# Finding the strain along [0001] under uniaxial stress that gives GaIn3As4 (R3m) a chosen density

Target: a density of 5.140 g/cm³ for GaIn3As4 (R3m), within 0.005 g/cm³. The setting to vary is the strain along [0001] under uniaxial stress. All runs use rev-vdW-DF2 in CP2K. Only 0, +1.2, +2.4 and +3.6 % can be used. Other settings are not available for runs.

A first calculation at 0 % gives 5.242 g/cm³. So far the result is too high. Since stretching a crystal usually lowers its density, the search moves to +1.2 %. That run gives 5.208 g/cm³. A straight line through the last two runs reaches the target at about +3.6 %. The nearest available setting is +3.6 %. It gives 5.138 g/cm³. The target is met. The search ends here, after three runs.